Candidates: 10 crystals of space group P3m1 that contain nickel. The shear modulus of each is calculated in turn with SevenNet-0 in SevenNet 0.13.0 until one reaches 66.69 GPa within 2.00 GPa. Known formation energies of the candidates, from earlier calculations, are as follows.

| candidate | formation energy (eV/atom) |
|---|---|
| InNi2CuBi | 0.01 |
| ZnInNiAs | −0.17 |
| InNi2AuBi | −0.04 |
| CoNiRh | 0.08 |
| InNi2AgBi | 0.02 |
| NiCu3PtIr | 0.02 |
| Fe2Co5Ni3 | 0.06 |
| Ni2SeS | −0.35 |
| CoNiIrSi6 | −0.45 |
| NiCuRh | 0.05 |

Within crystals of space group P3m1 that contain nickel, earlier results link a higher formation energy to a higher shear modulus in most cases. The selection relies on this.

First run: NiCuRh, giving 63.43 GPa. Since the value falls short of the target, CoNiRh is chosen next for its higher formation energy of 0.08 eV/atom. Result: 71.34 GPa. To bring the value down, a crystal with a lower formation energy is taken: Fe2Co5Ni3, at 0.06 eV/atom. Its result is 66.52 GPa. The target of 66.69 GPa is met by this crystal, and the search stops here.